For GeS (Pnma), the aim is a minimum direct gap of 1.375 eV within 0.004 eV, reached by varying the strain along [001] under uniaxial stress. The runs use rVV10 in the unnamed plane-wave code. Calculations are available only at the settings -1.6, -0.8, 0, +0.8 and +1.6 %.

The first run, at +0.8 %, gives 1.390 eV. As the value exceeds the target and the direction of change is not yet known, a further run at +1.6 % is made. It yields 1.414 eV. Following a straight line through the two latest results leads to about +0.30 %. The nearest setting, 0 %, produces 1.374 eV. This is within the tolerance, and the search ends after three runs.